Finding a wanted ionisation energy among films that contain selenium

Among 16 films that contain selenium, I searched for one with an ionisation energy of 5.81 eV, within 0.09 eV. The calculations used r2SCAN in VASP, one candidate per run.

From earlier calculations we have the mean nearest-neighbour distance for each candidate:

```
candidate          crystal structure    film  mean nearest-neighbour distance (Å)
Cd3SeS2(010)                    Imm2  12.6 Å                               2.5238
PtSnSe(001)                    P2_13   6.4 Å                               2.5252
HgSe(110)                zinc blende  17.4 Å                               2.6106
CuBiSeO(100)                  P4/nmm   3.9 Å                               2.2241
Cd2SeS(10-10)                 P6_3mc  11.0 Å                               2.5229
GaIn2Te2Se(11-20)               P3m1   8.4 Å                               2.7600
MgZnSeS(11-20)                  P3m1   4.0 Å                               2.3365
GeSnTeSe(11-20)                  R3m   6.3 Å                               2.6417
MgSnPbSe3(11-20)                P3m1   6.2 Å                               2.6517
Mg3Se2S(11-20)                  P3m1   8.3 Å                               2.4499
RuSe2(001)                      Pa-3   9.0 Å                               2.4066
Cd5Se2S3(100)                  I-4m2   4.2 Å                               2.5020
SrMgSe2(110)                  P4/mmm  14.8 Å                               2.8306
SnPbTeSe(11-20)                  R3m   4.4 Å                               2.8265
Sn4PbSe5(110)                 I4/mmm   9.0 Å                               2.9303
CdSe(11-20)                 wurtzite   6.4 Å                               2.6048
```

Earlier results tell us something about films that contain selenium. When the mean nearest-neighbour distance is larger, the ionisation energy is mostly lower. I relied on that. The search began with HgSe(110). That gives 5.47 eV. This falls short. PtSnSe(001) has a smaller mean nearest-neighbour distance, 2.5252 Å, so I tried it next. It gives 5.44 eV. PtSnSe(001) took the result further from the target. That shows the mean nearest-neighbour distance is only a rough guide. To bring the value up, the next crystal needed a smaller mean nearest-neighbour distance. I took Mg3Se2S(11-20), with 2.4499 Å, and the result was 6.50 eV. A straight line through the last two results puts the target at a mean nearest-neighbour distance of about 2.4989 Å. Cd5Se2S3(100) comes nearest among those left, at 2.5020 Å. It gives 6.00 eV. The linear estimate from the last two results points to a mean nearest-neighbour distance near 2.5218 Å. The closest remaining candidate is Cd2SeS(10-10), with 2.5229 Å. Its result is 5.83 eV. So this is the crystal that meets 5.81 eV.